# The elastic constant C12 of crystals of two elements and a search for a target value

The question here is which of 8 crystals of two elements has an elastic constant C12 of 23.0 GPa, within 4.0 GPa. The elastic constant C12 is calculated one candidate at a time with PET-MAD-S 1.6 in UPET.

Earlier calculations give the mean nearest-neighbour distance for every candidate, as shown in the following table.

| candidate | mean nearest-neighbour distance (Å) |
|---|---|
| LiMg (CsCl type) | 2.971 |
| GeTe (R3m) | 2.827 |
| Ge3N4 (P31c) | 1.832 |
| CaCu2 (I4/mmm) | 2.634 |
| NbAl5 (P6_322) | 2.793 |
| Li2Ag (P6/mmm) | 2.641 |
| WO2 (rutile) | 1.964 |
| Au5Sn (R32) | 2.947 |

Among crystals of two elements, the elastic constant C12 has mostly been found to decrease as the mean nearest-neighbour distance becomes larger in earlier results, so this helped decide which candidate to try next.

NbAl5 is calculated first, with a result of 88.0 GPa.

Since the result is above the target, a crystal with a larger mean nearest-neighbour distance is chosen next. This is LiMg, whose mean nearest-neighbour distance is 2.971 Å, and it gives 22.4 GPa.

This matches the target of 23.0 GPa within the tolerance, so the search among the crystals ends here.